Which share of Li replaced by Ag brings the lattice parameter a of LiF (rock salt) to 4.7334 Å, give or take 0.0500 Å? The calculations below, done with r2SCAN in VASP 6.6.1, settle it. As for the grid, it covers 0, 25, 50 and 100 % and nothing in between, since no other settings could be run.

Starting at 0 %, the result is 3.9759 Å. With the first run at the end of the range already too low, the search could only move one way. Running 50 % gave 4.7075 Å. This one is within tolerance: 4.7075 Å at 50 %. That makes two runs in all.